Which of 11 crystals of space group Pmm2 has a Young's modulus of 118 GPa, within 3 GPa? We calculate the Young's modulus of one candidate at a time with PET-MAD-S 1.6 in UPET.

The table below shows the volume per atom of every candidate, taken from earlier calculations.

| candidate | volume per atom (Å³) |
|---|---|
| Zn2Hg2SeS3 | 23.4 |
| VWSiC | 12.5 |
| BaCaPd2Si2 | 23.7 |
| Mg2ZnHgTe3S | 29.8 |
| KLaAl2Ge2 | 25.1 |
| Cu2AgPt | 14.1 |
| MgZnO2 | 11.8 |
| MgGeCS | 16.8 |
| TiZnSeC | 17.3 |
| Mg2Cd4Te5Se | 33.6 |
| AlGa3BiSb3 | 29.8 |

In earlier results for crystals of space group Pmm2, candidates whose volume per atom is larger mostly have a Young's modulus that is lower. This guides which one the search tries.

First up is VWSiC, yielding 285 GPa. Since the value lies above the target, we choose Mg2ZnHgTe3S for its larger volume per atom, 29.8 Å³. Its result is 44 GPa. A linear estimate places the target at a volume per atom of about 24.5 Å³. The candidate nearest to that is KLaAl2Ge2, at 25.1 Å³, and it gives 94 GPa. Drawing a straight line through the latest two points, we expect the target at a volume per atom of about 22.8 Å³. Zn2Hg2SeS3, with 23.4 Å³, is the nearest choice and returns 57 GPa. Zn2Hg2SeS3 goes the wrong way, which shows that the volume per atom alone does not decide the outcome. We carry on. To raise the value, we try MgGeCS, with a volume per atom of 16.8 Å³, which is smaller. It returns 120 GPa. With that, the search finds its crystal and ends.